### Selecting from crystals that contain gallium by estimated Vickers hardness

Among 9 crystals that contain gallium, we looked for an estimated Vickers hardness of 2.0 GPa, within 0.4 GPa. The estimated Vickers hardness was computed with SevenNet-0+D3(BJ) in SevenNet 0.13.0 for one candidate at a time.

The candidates and their mean nearest-neighbour distance, taken from earlier calculations, are given below.

| candidate | structure | mean nearest-neighbour distance (Å) |
|---|---|---|
| AlGa2InSbAs3 | R3m | 2.5125 |
| AlGaIn2Sb4 | R3m | 2.7212 |
| AlGaInN3 | Cc | 1.9467 |
| AlGa3In2N6 | P31m | 1.9560 |
| Ga2In3Sb5 | C2 | 2.7162 |
| AlGa4N5 | R3m | 1.9337 |
| Al3GaB2P6 | Pm | 2.1398 |
| AlGa4P5 | R3m | 2.3556 |
| AlGa4As5 | R3m | 2.4551 |

Earlier results for crystals that contain gallium show that those with a larger mean nearest-neighbour distance mostly have a lower estimated Vickers hardness. We used this to guide the choice.

1. AlGa4As5 was calculated first. It gives 4.2 GPa.
2. The result exceeds the target. AlGa2InSbAs3, with its larger mean nearest-neighbour distance of 2.5125 Å, gives 2.8 GPa.
3. To lower the result, we chose Ga2In3Sb5, whose mean nearest-neighbour distance is larger (2.7162 Å). This gives 1.8 GPa.

Its value matches 2.0 GPa within the tolerance, so this crystal is the one we looked for.